### Ga2Ge2S5 (P-3m1): matching a target mean nearest-neighbour distance by adjusting the biaxial strain in the (0001) plane

This search asks which biaxial strain in the (0001) plane gives Ga2Ge2S5 (P-3m1) a mean nearest-neighbour distance of 2.4941 Å, within 0.0020 Å. The calculations are done with rev-vdW-DF2 in VASP. Runs can be done at -3.6, -2.4, -1.2 and 0 %, but not at any setting in between or beyond.

Our starting point is -1.2 %, which gives 2.5135 Å.

So far the value is too high. Since stretching a crystal usually moves its atoms apart, the next setting to try is -3.6 %, which gives 2.4939 Å. That meets the target of 2.4941 Å. The search is complete after two runs.